Here we search for the strain along [001] under uniaxial stress that gives ZrHfO4 (P-4m2) a volume per atom of 11.295 Å³, within 0.007 Å³. Each run is a calculation with PBE in GPAW 26.7.0. We can only run the calculations at the following settings: -1.5, -1, -0.5 and 0 %. Values in between are not available.

The first run, at 0 %, gives 11.384 Å³.

The current result is too high. We can use what we know, namely that stretching a crystal usually gives it more volume, to pick -0.5 % as the next setting. It gives 11.338 Å³.

The linear estimate from the last two runs is about -0.97 %. The closest setting we can use is -1 %, which gives 11.293 Å³.

Good, that lies within the tolerance of the target value. The search ends here.